For BAs (zinc blende), the lattice parameter a should reach 5.46 Å, give or take 0.04 Å. The setting varied is the share of B replaced by Ga, and each run uses r2SCAN in GPAW 26.7.0. Runs are available only at the following settings: 0, 25, 75 and 100 %.

The first run, at 100 %, gives 5.68 Å.

Since the first value, taken at one end of the available settings, was too high, the remaining candidates all lie on a single side. Next comes 75 %, and it gives 5.46 Å. This is close enough to 5.46 Å, so no further runs are needed.